Using PET-MAD-S 1.6 in UPET, I compute the volume per atom of one candidate after another among 14 crystals of space group P-4m2 until one is at 15.1 Å³ to within 0.6 Å³. The table below gives the mean atomic mass of each candidate, which I already had.

```
candidate   mean atomic mass (u)
ZrHfSe4                       98
AlIn5P6                       66
In4As3P                       89
MgNb6In                       87
GaBAs2                        58
AlIn5Sb6                     111
ZnCdTe2                      108
AlIn5N6                       57
RbMgInP2                      57
AlIn5As6                      88
GaInAsP                       73
Ba2CdSe2F2                    83
Ba2Hf2N3F3                    73
AlInB2Sb4                     81
```

Previous results for crystals of space group P-4m2 link a higher mean atomic mass with a larger volume per atom in most cases, and I choose the next candidate with that in mind. The first candidate is ZrHfSe4, and its volume per atom comes out as 24.2 Å³. Above target. Next candidate: GaInAsP, mean atomic mass 73 u, which is lower. It gives 24.2 Å³. Too high. I moved to AlIn5N6, whose mean atomic mass is lower (57 u), and got 14.6 Å³. That matches 15.1 Å³ within tolerance, so I have my crystal.